### Finding the strain along [11-20] under uniaxial stress at which MgZnO2 (R-3m) reaches a wanted volume per atom

We look for the strain along [11-20] under uniaxial stress at which MgZnO2 (R-3m) has a volume per atom of 9.340 Å³ (to within 0.010 Å³), using PBEsol+D3 in SIESTA. Runs can be performed at -1.5, 0, +1.5 and +3 %, but not at any intermediate setting.

The first calculation, at 0 %, yields 9.413 Å³.

The value we have is too high, and stretching a crystal usually gives it more volume. This places the next run at −1.5 %, which returns 9.343 Å³. This meets the target: at −1.5 %, the result is 9.343 Å³, after two runs.